Candidates: 10 crystals that contain lithium. Target: a transverse speed of sound of 2.2 km/s, within 0.1 km/s. Method PBEsol, code SIESTA, one candidate per run.

Previously calculated volume per atom for each candidate:

| candidate | volume per atom (Å³) |
|---|---|
| Li4BrN (R-3m) | 13.8 |
| Li2InPb (Heusler) | 20.2 |
| LiAgB2S4 (I-4) | 15.3 |
| LiHO (R3m) | 7.5 |
| LiBiO3 (R3c) | 11.9 |
| Li2Mg2BiAs (P-4m2) | 22.8 |
| Li9BiSb2 (Immm) | 17.7 |
| Li2AgCl3 (Immm) | 18.2 |
| Li2AlRu (F-43m) | 13.3 |
| Li2TlPb (Heusler) | 20.9 |

In earlier results for crystals that contain lithium, the transverse speed of sound is mostly lower when the volume per atom is larger. This is used to choose the next candidate. For Li9BiSb2, the first candidate, the transverse speed of sound comes out as 2.6 km/s. The value is above the target, so Li2InPb comes next. Its volume per atom, 20.2 Å³, is larger, and its result is 1.6 km/s. A linear estimate from the last two results gives a volume per atom of about 18.7 Å³. The closest remaining candidate is Li2AgCl3 (18.2 Å³), which yields 2.2 km/s. This crystal meets the criterion, so no further candidates are checked.